The question is which biaxial strain in the (0001) plane brings the mean nearest-neighbour distance of ZnHgTeS (P3m1) to 2.5223 Å, within 0.0008 Å. It is answered with r2SCAN in GPAW 26.7.0. The data set covers -0.75, 0, +0.75 and +1.5 % and no other settings.

The search begins at 0 %, with a result of 2.5290 Å. Because stretching a crystal usually moves its atoms apart, a value that is too high calls for a move to -0.75 %. The run with -0.75 % gives 2.5227 Å. This is within the tolerance. The search ends here.